Goal: find the biaxial strain in the (10-10) plane at which GaInFe2O6 (P-3m1) has a mean nearest-neighbour distance of 2.0161 Å (±0.0009 Å). All runs used MACE-MPA-0 in MACE. Runs are only available at -1.5, -0.75, 0, +0.75 and +1.5 %.

The first run, at +1.5 %, gives 2.0271 Å.

Stretching a crystal usually moves its atoms apart. With the current value too high, that points to +0.75 %, and the run there gives 2.0261 Å.

Not far enough yet. Going further, to -0.75 %, gives 2.0165 Å.

This is within the tolerance, and the search is done.